The goal is to find the biaxial strain in the (0001) plane that gives Zn2SiSnO6 (R3) a density of 6.095 g/cm³, within 0.010 g/cm³. Calculations with PET-OMAD-S in UPET 0.3.1 are used for this. Results can be computed for 0, +0.8, +1.6 and +2.4 %, but not for any other setting.

I started at +0.8 %. This gives 6.035 g/cm³. So far the result is too low. Since stretching a crystal usually lowers its density, the next setting should be 0 %. The run with 0 % gives 6.099 g/cm³.

This value is close enough to 6.095 g/cm³. No further runs are needed. Between the runs, an interpolation puts exactly 6.095 g/cm³ at about +0.050 %.